At which biaxial strain in the (110) plane does the volume per atom of YAl2InN4 (P-42m) reach 13.479 Å³, within 0.010 Å³? I answer this with PET-OMAD-S calculations in UPET 0.3.1. Calculations can be run at 0, +0.5, +1 and +1.5 %, but not at values in between or beyond these.

Starting at +1.5 %, I get 13.566 Å³.

So far the result has been too high. Stretching a crystal usually gives it more volume, which is why I chose +1 % for the next run. The result was 13.480 Å³.

That is within the tolerance, so the search stops here.